Task: find the thickness of a film with (110) faces that gave BeSe (zinc blende) an ionisation energy of 6.346 eV, to within 0.010 eV. The calculations were done with LAK in VASP. Before these calculations, the crystal structures had been relaxed with LDA. Only 3.6, 5.4, 7.2 and 9 Å were open to calculation, so the answer had to be chosen from among these values.

The first run, at 9 Å, gave 6.298 eV.

With the first run at the end of the available range and its result too low, every remaining candidate lay on one side. We took 7.2 Å next and obtained 6.349 eV. This was within the tolerance of the target, and the search ended after two runs.